We're looking through 11 crystals that contain selenium for a minimum direct gap of 1.47 eV, with a tolerance of 0.05 eV. The minimum direct gap of each candidate is calculated with r2SCAN in GPAW as we go. For the structures, we used ones already relaxed with PBE+D3(BJ), a separate method from the one used here. The table gives the mean atomic mass for all the candidates, known beforehand.

```
candidate          mean atomic mass (u)
MoTeSe (P6_3mc)                   100.8
InSe (P6_3/mmc)                    96.9
Al4SeS3 (P3m1)                     35.4
MoSe2 (P6_3/mmc)                   84.6
PtSn2Se2S4 (P3m1)                  79.9
W2Se3S (Cm)                       106.1
Ga4SeS3 (P3m1)                     56.8
In4Se3S (P3m1)                     91.0
SiSe2 (Ibam)                       62.0
Ga2SeS (P3m1)                      62.6
Mo2SeS3 (P3m1)                     61.2
```

Going by earlier results for crystals that contain selenium, those whose mean atomic mass is higher mostly have a minimum direct gap that is smaller. That steers the next pick.

Our first calculation is for Ga4SeS3, which comes to 1.89 eV. The result exceeds the target, and the search turns to a higher mean atomic mass. The choice is PtSn2Se2S4, at 79.9 u, which yields 1.52 eV. So the search is over, since this crystal is the one being looked for.